**A screen of crystals of space group P-3m1 that contain oxygen for a given density**

We look for a density of 4.1 g/cm³, within 0.1 g/cm³, among 11 crystals of space group P-3m1 that contain oxygen. Each candidate is calculated separately. The method is PBE, the program VASP 6.6.1. We start from the mean atomic mass, which is known for all candidates:

| candidate | mean atomic mass (u) |
|---|---|
| Y2Si3O | 46 |
| CdSb2O4 | 60 |
| Bi2Te2O | 138 |
| Li2ZnO2 | 22 |
| MgSnO2 | 44 |
| Sc2HfO2 | 60 |
| Sn2TeO2 | 79 |
| ScTi2O2 | 35 |
| Se3O2 | 54 |
| Na4AlO | 22 |
| Mg3Te2O | 57 |

The mean atomic mass helps us here. In earlier results for crystals of space group P-3m1 that contain oxygen, crystals with a higher mean atomic mass mostly also had a higher density.

The search begins with Se3O2, which gives 5.0 g/cm³. This is too high. So we pick a crystal with a lower mean atomic mass: MgSnO2, with 44 u. It gives 5.6 g/cm³. The result for MgSnO2 moved away from the target, against the rule of thumb. So the mean atomic mass is not all that counts. We continue the search. Since the value was above the target, we chose a crystal with a lower mean atomic mass. The choice was Li2ZnO2, at 22 u, which gave 4.1 g/cm³. This crystal meets the target of 4.1 g/cm³. The search ends after three runs.